At which biaxial strain in the (001) plane does the minimum direct gap of Si2CN4 (Aea2) reach 3.84 eV, within 0.01 eV? This is answered with GFN1-xTB calculations in tblite 0.8.0. Runs are available only at 0, +1.2, +2.4 and +3.6 %.

Run 1 at 0 % yields 4.05 eV.

Run one sat at the edge of the available settings and came out too high. With one side left to search, +1.2 % is next. Result: 3.94 eV.

By a linear estimate the target lies at about +2.3 %. The next run is at the nearest available setting, +2.4 %: 3.84 eV.

This meets the target of 3.84 eV within tolerance, so no further runs are needed.